## Looking through crystals of space group Amm2 for a target Young's modulus

This search goes through 12 crystals of space group Amm2, calculating one Young's modulus at a time with r2SCAN in VASP 6.6.1, until one comes within 9 GPa of 122 GPa. We start from the volume per atom of each candidate, which earlier calculations have already provided:

\begin{tabular}{lr}
\hline
candidate & volume per atom (Å³) \\
\hline
B4SbP3 & 13.177 \\
Si5Sn3 & 25.114 \\
B4BiP3 & 13.632 \\
Si5Ge2Sn & 22.390 \\
Al3GaSb4 & 29.399 \\
Ga4SbP3 & 22.246 \\
AlIn3O4 & 16.793 \\
AlB3As4 & 16.048 \\
GaB3Sb4 & 20.720 \\
Si3Ge5 & 22.901 \\
ZrPN3 & 14.522 \\
B4AsP3 & 12.136 \\
\hline
\end{tabular}

Earlier results for crystals of space group Amm2 show that those with a larger volume per atom mostly have a lower Young's modulus. We use this to guide the choice of the next candidate. For Al3GaSb4, the first candidate, the calculated Young's modulus is 83 GPa. Too low. The next choice is Si5Sn3, with a smaller volume per atom of 25.114 Å³, and it yields 107 GPa. The linear estimate from the last two results is a volume per atom of about 22.436 Å³. The closest remaining candidate is Si5Ge2Sn, with 22.390 Å³, and it yields 139 GPa. From a linear estimate, a volume per atom of about 23.837 Å³ should hit the target. Of the remaining crystals, Si3Ge5 is closest at 22.901 Å³, and its result is 117 GPa. This crystal is the one we were looking for, so the search ends after four runs.